**Finding the strain along [010] under uniaxial stress that gives NiPtSiGe (P2_1/m) the wanted density**

I want to find the strain along [010] under uniaxial stress at which NiPtSiGe (P2_1/m) has a density of 10.490 g/cm³, to within 0.006 g/cm³. The runs use PBEsol in the unnamed plane-wave code. For reference, the settings that can be run are -1.5, 0, +1.5 and +3 %. Values in between cannot be computed directly.

Starting at 0 %, the calculation gives 10.449 g/cm³. So far the result is too low. It is known that stretching a crystal usually lowers its density. That points to -1.5 % as the next setting, and it gives 10.493 g/cm³. This meets the target of 10.490 g/cm³ within the tolerance, which ends the search.